Search over biaxial strain in the (110) plane for Al2Os (I4/mmm). Goal: volume per atom 13.64 Å³ ± 0.02 Å³. Each run uses PBEsol in Quantum ESPRESSO 7.5. Runs are available only at -1, -0.5, 0, +0.5 and +1 %.

The search begins at 0 %, with a result of 13.76 Å³. The last result was too high. Given that stretching a crystal usually gives it more volume, -0.5 % is chosen next. It yields 13.65 Å³. This is within tolerance. The search ends.